**Pressure and the mean nearest-neighbour distance of Mg3Zn2O5 (R-3m)**

The task is to find the pressure that brings the mean nearest-neighbour distance of Mg3Zn2O5 (R-3m) to 2.126 Å. A deviation of up to 0.002 Å is accepted. We use PBE in Quantum ESPRESSO 7.5. We can compute results at 0, 2, 4 and 8 GPa, and at no other setting.

At 8 GPa, the first run yields 2.102 Å.

The value so far is too low. It is known that pressure usually brings the atoms closer together. The next run therefore used 4 GPa and gave 2.118 Å.

The last two runs suggest, on a straight line, about 2.0 GPa. So the next run is at 2 GPa, the nearest setting. It gives 2.127 Å.

This meets the target of 2.126 Å within the tolerance. The search ends after three runs.